Calculations with MACE-MPA-0+D3(BJ) in MACE determine the share of Cd replaced by Zn that brings the bulk modulus of Cd5HgS6 (Pm) to 70.6 GPa within 0.7 GPa. Calculations can be run at 20, 60, 80 and 100 % and at no other settings.

First run at 20 % gives 59.2 GPa.

With the value from the extreme setting too low, the search moves inward to 80 %, which gives 70.1 GPa.

The search is complete after two runs, as this result lies within tolerance.